For SiC (wurtzite), we search for the thickness of a hydrogen-capped film with (10-10) faces that gives a band gap of 3.14 eV within 0.04 eV. The calculations use r2SCAN+rVV10 in VASP. We use crystal structures that were relaxed beforehand with PBE. Calculations are possible at 5.4, 8, 10.7 and 13.4 Å and at no intermediate or further settings.

The search begins at 5.4 Å, where the result is 3.82 eV.

A first result above the target at the outermost setting leaves only one direction open. The search therefore turns to 10.7 Å and finds 3.12 eV.

With this value inside the tolerance, no further run is needed.